The mean nearest-neighbour distance of GaInSbP (R3m) is to be brought to 2.576 Å, within 0.001 Å. The required strain along [0001] under uniaxial stress is found by runs with PBE, done in VASP. Available settings: -2.4, -1.6, -0.8 and 0 %. No other settings can be run.

A first run at -1.6 % gives 2.583 Å. -2.4 % is chosen next. The reason is that the current value is too high and stretching a crystal usually moves its atoms apart. The run at -2.4 % gives 2.576 Å. The run at -2.4 % gives 2.576 Å. The target is met. The search took two runs.